This entry documents a search for the biaxial strain in the (001) plane at which NbWSi4 (C2/m) attains a mean nearest-neighbour distance of 2.6246 Å (tolerance 0.0020 Å), using r2SCAN in VASP 6.6.1. The search is restricted to the computed settings, namely -3, -2, -1 and 0 %.

The search begins at 0 %, where the result is 2.6360 Å. As stretching a crystal usually moves its atoms apart, and the value obtained so far was too high, the search continued with -1 %. The result was 2.6250 Å. This is within the tolerance, and the search ends here.